**Adjusting the pressure to obtain a target lattice parameter b for LaGa2Ni (Cmmm)**

To locate the pressure giving a lattice parameter b of 17.140 Å (within 0.020 Å) for LaGa2Ni (Cmmm), a series of PBEsol calculations was run in SIESTA. The grid of settings comprised 0, 3, 6, 9 and 12 GPa only.

At 0 GPa, the initial calculation yielded 17.502 Å.

The value obtained so far was too high. Since pressure usually shortens the lattice parameters, the next run used 3 GPa, which gave 17.362 Å.

The straight line through the previous two runs crossed the target at about 7.8 GPa. At 9 GPa, the setting nearest to this, the value was 17.146 Å.

With this result inside the tolerance, the search ended.

In the order of execution, the runs described in this section were as follows.

\begin{tabular}{lr}
\hline
pressure (GPa) & b (Å) \\
\hline
0 & 17.502 \\
3 & 17.362 \\
9 & 17.146 \\
\hline
\end{tabular}